One candidate at a time, the change in volume per atom is calculated with PBE+D3(BJ) in CP2K 2026.2 until one of 8 point defects in crystals that contain phosphorus gives 3.7 % within 0.2 %.

Candidates and their distance to the site's neighbours from prior calculations:

<table>
<tr><th>candidate</th><th>crystal structure</th><th>defect</th><th>mean distance to neighbours (Å)</th></tr>
<tr><td>Ga3In3As4P2</td><td>C222</td><td>N-doped, cell of 24 atoms</td><td>2.1737</td></tr>
<tr><td>GaIn3AsP3</td><td>Pmm2</td><td>16.7% Cd</td><td>2.5599</td></tr>
<tr><td>Ca2P</td><td>R-3m</td><td>8.33% O, −1% biaxial strain in the (0001) plane</td><td>2.5560</td></tr>
<tr><td>In4AsP3</td><td>Amm2</td><td>S-doped, cell of 32 atoms</td><td>2.6347</td></tr>
<tr><td>AlInP2</td><td>R3m</td><td>25% Sn</td><td>2.6182</td></tr>
<tr><td>In4As3P</td><td>P-4m2</td><td>Cd-doped, cell of 32 atoms</td><td>2.6059</td></tr>
<tr><td>GaIn2AsP2</td><td>P3m1</td><td>Pb-doped, cell of 24 atoms</td><td>2.7417</td></tr>
<tr><td>GaP</td><td>I-4m2</td><td>12.5% Zn, +1.5% biaxial strain in the (001) plane</td><td>2.3481</td></tr>
</table>

Among point defects in crystals that contain phosphorus, those with a larger distance to the site's neighbours have mostly had a larger change in volume per atom in earlier results. The choice follows this trend.

For Cd-doped In4As3P, calculated first, the result is -0.3 %. Since the value is below the target, Pb-doped GaIn2AsP2 follows, with its larger distance to the site's neighbours of 2.7417 Å. It gives 3.8 %. That matches the target within tolerance. The search ends with this crystal.